**Searching among films that contain tin for a chosen work function**

The question is which of 11 films that contain tin has a work function within 0.040 eV of 4.093 eV. Calculations with PBEsol in Quantum ESPRESSO are made for one candidate after another. Earlier calculations provide the mean nearest-neighbour distance of the candidates. The following table summarises them.

```
candidate       crystal structure                     film  mean nearest-neighbour distance (Å)
Fe3Sn(0001)              P6_3/mmc                    6.4 Å                               2.4926
Sn3Se2S(10-10)              P-3m1                    3.6 Å                               2.6461
Al4Cu3Sn2(110)                  –  12 Å, Sn at the surface                               2.4819
PtSn2(111)                      –  11 Å, Sn at the surface                               2.7544
RbBa2Sn9(0001)                  –   8 Å, Ba at the surface                               3.1517
AuSn4(010)                   Ccce                   11.8 Å                               2.8337
CuAg2Sn(010)               P2_1/m                    4.5 Å                               2.7067
GeSn2Pb3(010)                Imm2                   20.9 Å                               2.7935
CuAuSn2(11-20)              P-3m1                    4.2 Å                               2.6013
SrSnP(100)                 P4/nmm                    8.6 Å                               2.6216
CaMnSn(100)                P4/nmm                    6.7 Å                               2.7950
```

The choice of candidates rests on earlier results for films that contain tin. In these, the work function is mostly smaller where the mean nearest-neighbour distance is larger.

1. The search starts with CuAg2Sn(010), which gives 4.487 eV.
2. The result is above the target. The next candidate, AuSn4(010), has a larger mean nearest-neighbour distance of 2.8337 Å and gives 4.084 eV.

With this result, the target of 4.093 eV is met within the tolerance. The crystal sought has thus been found.